### Adjustment of biaxial strain in the (111) plane to obtain a prescribed longitudinal speed of sound for CaTe (rock salt)

The biaxial strain in the (111) plane at which the longitudinal speed of sound of CaTe (rock salt) equals 4.19 km/s within 0.01 km/s is sought. Calculations are carried out with PBEsol in Quantum ESPRESSO 7.5. Runs are possible at the following settings only: -3, -2, -1 and 0 %.

The search is started at 0 %, where 4.09 km/s is found. Because the first run was placed at the end of the available range and its value was too low, the search is restricted to the settings on one side. The next run uses -1 %, and 4.14 km/s is obtained. A straight line through the last two runs reaches the target at about -2.0 %. The nearest available setting, -2 %, is used next and gives 4.19 km/s. This result is accepted as within the tolerance, and the search is concluded.